At which share of C replaced by Si does the formation energy of CN (Pnnm) reach -0.334 eV/atom, within 0.080 eV/atom? This section answers the question with r2SCAN+D3(BJ) calculations in the unnamed plane-wave code. Calculations are available only at 0, 25, 50, 75 and 100 %.

The initial run is made at 0 % and gives 0.306 eV/atom. A value that is too high at the extreme setting of the range leaves only one direction open. The search continued with 25 % and obtained 0.206 eV/atom. The result approached the target but did not reach it. A further step to 75 % gives -0.513 eV/atom. With the target bracketed by 25 % and 75 %, the next calculation uses 50 %, yielding -0.109 eV/atom. The neighbouring settings 50 % and 75 % give results on either side of -0.334 eV/atom, both outside the tolerance. No setting in the search satisfies it. The best available is 75 %, with -0.513 eV/atom, while a linear estimate puts the target at about 64 %.